Here's a search for the pressure at which TaVN2 (P3m1) has a lattice parameter a of 3.077 Å (tolerance 0.001 Å). All runs are PBE, done in CP2K. Runs are limited to 0, 1.5, 3 and 4.5 GPa, and no other settings are available.

At 0 GPa, the first calculation comes out at 3.094 Å. As the value is too high and pressure usually shortens the lattice parameters, the search shifts to 1.5 GPa. That run gave 3.085 Å. A straight-line fit to the last two runs points to about 2.8 GPa. The nearest setting is 3 GPa, with a result of 3.077 Å. That's within the tolerance, so the search is done.